Which biaxial strain in the (0001) plane gives Zn2SeS (P3m1) a mean nearest-neighbour distance of 2.3463 Å, within 0.0009 Å, is the question here, and calculations with PBEsol in Quantum ESPRESSO settle it. We restrict the runs to -1.5, -1, -0.5 and 0 %, and no intermediate settings are computed.

A first run at 0 % returns 2.3480 Å.

The value so far is too high. Since stretching a crystal usually moves its atoms apart, the search moves to -1 %, which gives 2.3394 Å.

The target lies between the results at -1 % and 0 %, so the next run is at -0.5 %, between them. It gives 2.3437 Å.

No available setting meets the target. The target of 2.3463 Å lies between the results for -0.5 % and 0 %, which are neighbours, and 0 % comes closest with 2.3480 Å. Linear interpolation between them places the target near -0.20 %.

The next table sets out each of these runs in the order in which they were performed.

| strain (%) | mean nearest-neighbour distance (Å) |
|---|---|
| 0 | 2.3480 |
| -1 | 2.3394 |
| -0.5 | 2.3437 |